Which value of the pressure gives Zr2Ni (I4/mcm) the required density

Here is a search problem. For Zr2Ni (I4/mcm), at which pressure does the density come to 7.503 g/cm³ within 0.010 g/cm³? The runs use EAM in LAMMPS 22 Jul 2025. Keep in mind that results can be obtained for 0, 1.5, 3 and 4.5 GPa only, so those are the settings we can check.

Our first try is at 3 GPa, and it comes out at 7.682 g/cm³. The value so far is too high. Since pressure raises the density, the next setting should be 1.5 GPa. It gives 7.596 g/cm³. The last two runs define a straight line that meets the target at around −0.1 GPa. At 0 GPa, the closest setting, we get 7.506 g/cm³. That is close enough to the target of 7.503 g/cm³, and we can stop.

The table below lists every run described above, in the order in which it was made.

| pressure (GPa) | density (g/cm³) |
|---|---|
| 3 | 7.682 |
| 1.5 | 7.596 |
| 0 | 7.506 |